At what pressure does W3MoS8 (Imm2) reach a lattice parameter a of 3.1125 Å, to within 0.0030 Å? I run r2SCAN+rVV10 calculations in VASP to answer that. The available runs cover 0, 2, 4 and 8 GPa, with nothing in between.

The first run, at 0 GPa, gives 3.1688 Å. The value so far is too high. Since pressure usually shortens the lattice parameters, I move to 4 GPa, which gives 3.1390 Å. From the last two runs, a linear estimate gives about 7.6 GPa. The nearest available setting is 8 GPa, and there I get 3.1127 Å. That is within the tolerance, and the search stops here.